### Finding the right biaxial strain in the (10-10) plane for the in-plane stress of SrAuBi (P6_3/mmc)

The question was at which biaxial strain in the (10-10) plane the in-plane stress of SrAuBi (P6_3/mmc) reaches 0.425 GPa, to within 0.040 GPa. I've tried to answer it with SevenNet-l3i5 calculations in SevenNet 0.13.0. The set-up only allows runs at -1, -0.5, +0.5 and +1 %, so I can't check any intermediate values.

The first run, at -1 %, gave -0.427 GPa. So far the value had come out too low. As more stretching needs more tensile stress, the sensible next step was -0.5 %, and that run gave -0.212 GPa. Drawing a straight line through the last two results gives about +0.98 % for the target. The closest setting I could use was +1 %, and there the result was 0.414 GPa. That falls within the tolerance, so no further runs were needed.